Calculations with PBEsol in VASP 6.6.1 are used to identify the biaxial strain in the (001) plane that brings the minimum direct gap of SnO2 (rutile) to 0.75 eV, within 0.01 eV. Calculations can be performed only at the following settings: 0, +0.75, +1.5 and +2.25 %.

The first run, at 0 %, gives 0.88 eV. At the limit of the range the value obtained was higher than required. The search therefore moves inward to +0.75 %, for which the calculation gives 0.81 eV. Drawing a straight line through the two most recent runs gives an estimate of about +1.39 %. Of the available settings, +1.5 % lies nearest, and the run there gives 0.75 eV. The result is therefore close enough to the target of 0.75 eV, and the search ends after three runs.